Aim: among 12 crystals of four elements, find one with a maximum zone-centre phonon frequency without LO shift of 442 cm⁻¹, within 8 cm⁻¹. Candidates are calculated one by one with rev-vdW-DF2 in CP2K.

The table lists the bulk modulus for each candidate, taken from earlier calculations.

| candidate | bulk modulus (GPa) |
|---|---|
| K2Sn2SbP (P3m1) | 24.68 |
| InBSbN (P3m1) | 83.10 |
| HfSnSe2S2 (Pm) | 32.35 |
| Rb2Ca2BrCl5 (Cmmm) | 25.80 |
| ScSbTeSe2 (R3m) | 39.64 |
| Ag2PbPI (P3m1) | 38.98 |
| PtSnSe2S2 (P2/m) | 40.06 |
| HfSnTe2S2 (Imma) | 33.18 |
| Mo4Te5SeS2 (P3m1) | 44.68 |
| GeSnTeSe (R3m) | 35.17 |
| WMoTe2S2 (P-6m2) | 50.97 |
| NbWMo2S8 (Pmm2) | 63.97 |

Among crystals of four elements, a higher bulk modulus has mostly gone with a higher maximum zone-centre phonon frequency without LO shift in earlier results. The search uses this as a guide, within crystals of four elements. First candidate: WMoTe2S2. It gives 400 cm⁻¹. Too low. The next candidate should have a higher bulk modulus, so NbWMo2S8 (63.97 GPa) is tried. It gives 438 cm⁻¹. That result meets the target of 442 cm⁻¹, and the search stops after two runs.